The aim is to identify, among 10 crystals of space group Pmc2_1 that contain oxygen, one with a Debye temperature of 361.35 K within 10.00 K, and to this end the candidates are calculated one at a time with MACE-MPA-0 in MACE 0.3.16. For each of the candidates, the volume per atom is known from previous calculations, as summarised in the table that follows.

```
candidate  volume per atom (Å³)
YNbO4                    12.809
AlCdNO                   13.074
MgZnSnO4                 11.910
InAgSnO4                 13.596
Zn2AgBiO4                14.169
HfMoO5                   18.327
SrSc2NbO6                12.255
BaSc2HfO6                12.996
Mg2AgBiO4                14.049
ZrNbO4                   11.666
```

Earlier results for crystals of space group Pmc2_1 that contain oxygen show that those with a larger volume per atom mostly have a lower Debye temperature, and this trend guides the choice of candidates.

The first crystal calculated is YNbO4, which gives 450.03 K. Since this is too high, a crystal with a larger volume per atom is taken next: Zn2AgBiO4, with a volume per atom of 14.169 Å³, which gives 197.85 K. A linear estimate based on the last two results suggests a volume per atom of about 13.287 Å³. Of the remaining crystals, AlCdNO (13.074 Å³) lies nearest to this, and its result is 421.19 K. From a straight line through the last two results, the target should correspond to a volume per atom of roughly 13.367 Å³, and the nearest remaining candidate, InAgSnO4 with 13.596 Å³, gives 233.95 K. After four runs, the search ends without a match. Taken together with the rule that guided the selection, the results so far place the wanted crystal at a volume per atom between 13.074 Å³ and 13.596 Å³, yet none of the candidates still untried falls within that interval. The closest result obtained was that of AlCdNO, at 421.19 K.